For Al2AsP (P3m1), the strain along [0001] under uniaxial stress is sought at which the band gap comes to 1.831 eV, with a tolerance of 0.006 eV. Each run uses HSE06@PBE as implemented in GPAW. The calculations used structures previously relaxed with LDA. The available runs are restricted to the settings 0, +1, +2 and +3 %.

The search starts at 0 %, where the result is 1.911 eV. Because the initial run was made at the extreme setting and its value was too high, the search could continue in one direction only. At +1 % the value is 1.875 eV. A linear estimate from the last two runs places the target near +2.2 %. The closest setting available, +2 %, yields 1.832 eV. With this result the target of 1.831 eV is met within the tolerance, and the search ends.

The runs described above are listed below in the order in which they were performed.

| strain (%) | band gap (eV) |
|---|---|
| 0 | 1.911 |
| 1 | 1.875 |
| 2 | 1.832 |